Among 13 crystals that contain silicon, we look for one with an effective hole mass of 1.6 mₑ within 0.1 mₑ, calculating the effective hole mass with GLLB-SC in GPAW 26.7.0 for one candidate at a time. The calculations start from crystal structures relaxed with PBEsol.

Earlier calculations give the minimum direct gap of each candidate, as the following table lists.

```
candidate,minimum direct gap (eV)
Si3GeO8 (Cmmm),6.42
Si5Ge7 (Cm),1.09
SiGeO4 (C222_1),7.71
SiPbS4 (I-4),1.97
HfSi2C3 (P6_3mc),2.05
Si4GeC5 (I-4),3.20
ZrSiO4 (I4_1/amd),8.49
Si5PbC6 (Cm),1.90
Si8GeSnC10 (Pm),2.12
SiTe2 (I-42d),2.02
SiSnC2 (R3m),2.92
SiC (wurtzite),5.49
MgSiAs2 (I-42d),2.16
```

Earlier results for crystals that contain silicon show that those with a larger minimum direct gap mostly have a larger effective hole mass. This guides the choice of candidates.

We calculate HfSi2C3 first and obtain 0.6 mₑ.

This is too low, so we turn to a crystal with a larger minimum direct gap: SiC, with 5.49 eV, which gives 0.7 mₑ.

The value falls short of the target, so we move to ZrSiO4, whose minimum direct gap of 8.49 eV is larger. It gives 2.0 mₑ.

From a linear estimate through the last two results, the target lies at a minimum direct gap of about 7.57 eV. The closest remaining crystal, SiGeO4 (7.71 eV), gives 2.6 mₑ.

The rule of thumb fails for SiGeO4, whose result moves away from the target. Other factors besides the minimum direct gap play a part. To bring the result down, we take a crystal with a smaller minimum direct gap, namely Si3GeO8 at 6.42 eV. Its result is 1.6 mₑ.

With this value within the tolerance, the search has found its crystal after five runs.